Search among crystals of four elements for a given band gap

The search covers 13 crystals of four elements and looks for a band gap of 0.92 eV within 0.10 eV. Each candidate is calculated in turn with HSEsol in VASP 6.6.1. Geometries were relaxed with PBE in a preceding step.

Candidates and their known mean atomic mass:

| candidate | mean atomic mass (u) |
|---|---|
| WMoTeO9 (P3m1) | 45.9 |
| Sc2ZrS2N2 (P-6m2) | 39.0 |
| BaYbPBr (R3m) | 105.3 |
| Zn2Cd2TeS3 (P3m1) | 72.4 |
| BaSrTi2O6 (Fm-3m) | 41.7 |
| Ba2CdOsO6 (Fm-3m) | 67.3 |
| ScAl2InN4 (Pm) | 33.7 |
| Na2Bi2SO3 (Imm2) | 68.0 |
| In3SbAsP (P3m1) | 95.4 |
| BaTiSi3O9 (P-6c2) | 29.5 |
| AlGaAg2S4 (Ama2) | 55.1 |
| Ga4SbAsP2 (Cm) | 67.2 |
| SrHfSb2Se2 (P4mm) | 111.3 |

For crystals of four elements, the band gap is mostly smaller where the mean atomic mass is higher, according to earlier results. The next candidate is chosen on this basis. The search starts with BaSrTi2O6, whose band gap comes out as 3.03 eV. Too high. A candidate with a higher mean atomic mass is next, Zn2Cd2TeS3 (72.4 u), which gives 0.37 eV. From a straight line through the last two runs, the target lies near a mean atomic mass of 66.1 u. Ga4SbAsP2 (67.2 u) is nearest among the rest and gives 0.77 eV. This is too low, so the next candidate has a lower mean atomic mass: AlGaAg2S4, with 55.1 u. It gives 0.89 eV. This crystal is the one sought, and the search ends.